The question is which biaxial strain in the (001) plane gives CoNi3Si8 (Pmmm) a strain normal to the plane of -0.7 %, within a tolerance of 0.2 %. Each step is a calculation with PBE, carried out in the unnamed code. Runs are available at -2, -1, +1 and +2 % and at no other settings.

The search begins at -1 %, where the result is 0.8 %. It is known that a crystal that is stretched in a plane usually gets thinner across it. Since the value found so far is too high, the search shifts accordingly to +2 %, where the result is -1.4 %.

On a linear estimate, the target lies at about +1.0 %. The nearest setting that can be used is +1 %, and it gives -0.8 %. With that, the target of -0.7 % is met within the tolerance, and three runs turned out to be enough.

For reference, all of these runs are collected here in the sequence in which they were made.

| strain (%) | normal strain (%) |
|---|---|
| -1 | 0.8 |
| 2 | -1.4 |
| 1 | -0.8 |